The aim was to identify, among 10 crystals of space group Amm2 that contain phosphorus, a crystal whose mean nearest-neighbour distance is 2.497 Å to within 0.020 Å, with each candidate calculated in turn by PBEsol in SIESTA.

The table below gives the known mean atomic mass for all candidates.

```
candidate	mean atomic mass (u)
AlGa3Sb2P2	67.7
Ca4Bi2PN	77.9
Sr4Bi2PN	101.7
GaIn3Sb3P	101.3
Au2PbSbP	150.8
Ga2In2SbP3	73.0
TaRe2WP4	107.6
Ba4Bi2PN	126.5
AlB3Sb2P2	45.6
TaCr2WP4	74.1
```

The choice among the candidates is guided by earlier results for crystals of space group Amm2 that contain phosphorus, in which a higher mean atomic mass mostly came with a larger mean nearest-neighbour distance.

A first calculation for Ba4Bi2PN gives 2.987 Å.

With the result above the target, we turned to AlGa3Sb2P2, whose mean atomic mass of 67.7 u is lower, and found 2.475 Å.

On a linear estimate from the two most recent results, the target corresponds to a mean atomic mass near 70.2 u. The closest remaining candidate is Ga2In2SbP3, at 73.0 u. Its result is 2.478 Å.

This crystal is therefore the one that was looked for, and the search ends after three runs.